Runs in VASP with PBEsol are used to find the thickness of a film with (11-20) faces at which the mean nearest-neighbour distance of AuPd (R-3m) comes to 2.7258 Å, to within 0.0008 Å. Runs are possible only at 5.6, 7.1, 8.5 and 9.9 Å.

At 9.9 Å, the first calculation gives 2.7404 Å.
Since the first run sat at the edge of the available settings and its value was too high, the remaining settings all lie on one side. Of these, 7.1 Å is tried next and gives 2.7262 Å.
This lies close enough to the target of 2.7258 Å, and the search stops after two runs.